**Finding the share of Pd replaced by Au that gives CaPd2Si2 (Fmmm) the wanted lattice parameter c**

Let's find which share of Pd replaced by Au brings the lattice parameter c of CaPd2Si2 (Fmmm) to 10.115 Å, within 0.010 Å. The calculations use PET-MAD-S 1.6 in UPET 0.3.1. We can only run the calculation at a fixed set of settings, namely 0, 25, 50, 75 and 100 %.

We start at 75 % and get 10.065 Å. The result is too low. To find out which direction helps, we make a second run at 100 %, which comes out at 10.114 Å. This result is within the tolerance, which ends the search.